Task: find the biaxial strain in the (001) plane at which SrEuTi2O6 (I-42m) has a volume per atom of 12.333 Å³, give or take 0.020 Å³. Each run uses MACE-MPA-0 in MACE. Calculations can be run at -1.5, -0.75, 0, +0.75 and +1.5 %, and at no other setting.

The first run is at -0.75 %. It gives 12.117 Å³. The result so far is too low. Physics gives a guide here: stretching a crystal usually gives it more volume. Following it, we choose 0 % and obtain 12.228 Å³. On a straight line through the last two results, the target lies at about +0.71 %. At +0.75 %, the nearest available setting, we get 12.343 Å³. Done. At +0.75 % we get 12.343 Å³, which meets the target of 12.333 Å³.